# Finding the pressure that gives AuBiCl4 (Cmmm) the wanted lattice parameter c

This search looks for the pressure that brings the lattice parameter c of AuBiCl4 (Cmmm) to 3.9609 Å, within 0.0050 Å, using PBE+D3(BJ) in the unnamed plane-wave code. Calculations are available at 0, 1.5, 3 and 6 GPa and at no other settings.

Starting at 0 GPa: 4.0088 Å.

Pressure usually shortens the lattice parameters. With the current value too high, that points to 3 GPa, which gives 3.9627 Å. This is within the tolerance, so the search ends.